Using PBE+D3(BJ) in VASP, we searched for the strain along [11-20] under uniaxial stress at which the density of Ga4TeSe3 (P3m1) equalled 5.10 g/cm³ within 0.01 g/cm³. Runs could be carried out only at -2.4, -1.2, 0, +1.2 and +2.4 %, so the search was restricted to these settings.

Starting at 0 %, we found 5.16 g/cm³. The result so far was too high. Since stretching a crystal usually lowers its density, the next run used +1.2 %, which gave 5.13 g/cm³. According to a straight line through the two latest points, the target lay near +2.4 %. A run at +2.4 %, as close to this as possible, gave 5.10 g/cm³. With the result inside the tolerance around the target of 5.10 g/cm³, the search finished after three runs.